### The thickness of a film with (110) faces at which Ga2GeTe (I-42d) reaches a given minimum direct gap

This part of the data set asks at which thickness of a film with (110) faces the minimum direct gap of Ga2GeTe (I-42d) reaches 1.47 eV, within 0.03 eV. The answer comes from calculations with r2SCAN in the unnamed code. The settings covered by the runs are 4.2, 8.4, 12.6 and 16.8 Å. No other settings can be checked with this data.

The first run, at 16.8 Å, gives 0.96 eV. The first run used a setting at one end of the available range, and its value came out too low. Only settings on one side of it remain, so the next run uses 12.6 Å. It gives 1.02 eV. That moved toward the target without reaching it. Going further, to 4.2 Å, gives 1.49 eV. That lies close enough to the target of 1.47 eV, so no further runs are needed.

The table below lists all of the runs described above, in the order in which they were made.

```
thickness (Å)  minimum direct gap (eV)
16.8                              0.96
12.6                              1.02
4.2                               1.49
```